The goal is a strain normal to the plane of 0.9 % for Cu3N (ReO3 type), within 0.2 %. We look for the biaxial strain in the (110) plane that gives it. The runs use LDA in VASP. There are runs at -1.6, -0.8, +0.8 and +1.6 %. Those are the only settings we can use.

At -1.6 %, the first run gives 1.8 %.

Right now we are too high. From physics, a crystal that is stretched in a plane usually gets thinner across it. So the next run should use -0.8 %. That run gives 0.9 %. This meets the target 0.9 % within the tolerance. No more runs are needed.